The task is to find which of 10 crystals of space group I-4 has an effective hole mass of 0.4 mₑ, within 0.1 mₑ. The effective hole mass is calculated for one candidate at a time with PBEsol in CP2K.

The candidates and their minimum direct gap, known from earlier calculations, are as follows.

| candidate | minimum direct gap (eV) |
|---|---|
| LuYV2O8 | 2.61 |
| LiZnPSe4 | 1.74 |
| AlGa4Sb5 | 0.33 |
| HfSi4C5 | 1.92 |
| LiZnPS4 | 2.79 |
| YV2AlO8 | 2.06 |
| LiH2N | 3.45 |
| AlGa4P5 | 2.05 |
| YTlGe2N4 | 0.83 |
| CdCuAgSiS4 | 0.75 |

Earlier results for crystals of space group I-4 show that those with a larger minimum direct gap mostly have a larger effective hole mass. This guides the choice of candidates.

The search begins with LuYV2O8, which gives 2.0 mₑ. The result is too high. The next candidate therefore has a smaller minimum direct gap: YTlGe2N4, at 0.83 eV, which gives 0.9 mₑ. As the result lies above the target, AlGa4Sb5 is chosen next for its smaller minimum direct gap of 0.33 eV. It yields 0.1 mₑ. A linear estimate from the last two results puts the target near a minimum direct gap of 0.52 eV. The nearest remaining candidate is CdCuAgSiS4 (0.75 eV), which yields 0.4 mₑ. The result agrees with the target of 0.4 mₑ within the tolerance, and this crystal is therefore the one that was sought.